The task is to find, among 12 films that contain oxygen, a crystal with an ionisation energy of 6.898 eV, within 0.100 eV. Candidates are calculated one at a time with PBE0@PBE in GPAW. Structural relaxation preceded these calculations and was carried out with PBE.

The band gap of each candidate is known from earlier calculations and is listed below.

| candidate | crystal structure | film | band gap (eV) |
|---|---|---|---|
| HfSnO4(001) | P2_1/c | 10.8 Å | 4.67 |
| Sn3S2O4(100) | – | 7 Å, S at the surface | 1.77 |
| Ga2O3(100) | C2/m | 6.1 Å | 4.46 |
| Bi2SeO2(101) | I4/mmm | 11.2 Å | 2.75 |
| ZrO2(001) | P2_1/c | 10.6 Å | 6.58 |
| NbInO4(001) | P2/c | 5.2 Å | 5.16 |
| Ge3SeO5(001) | – | 11 Å, Se at the surface | 3.12 |
| YNbO4(010) | C2/c | 16.6 Å | 6.11 |
| Zn3CdO4(10-10) | – | 11 Å, Cd at the surface | 2.62 |
| LaLuO3(11-20) | – | 8 Å, La at the surface | 5.06 |
| SrMoO4(001) | I4_1/a | 12.2 Å | 6.21 |
| Li2CO3(001) | C2/c | 5.8 Å | 7.37 |

As a guide, earlier data on films that contain oxygen show that the ionisation energy is mostly higher for those whose band gap is larger.

Candidate 1 is HfSnO4(001), and the result is 8.388 eV. Since the value exceeds the target, a crystal with a smaller band gap is chosen next. This is Zn3CdO4(10-10), at 2.62 eV, which gives 6.871 eV. The result agrees with the target of 6.898 eV within the tolerance. The search ends with this crystal.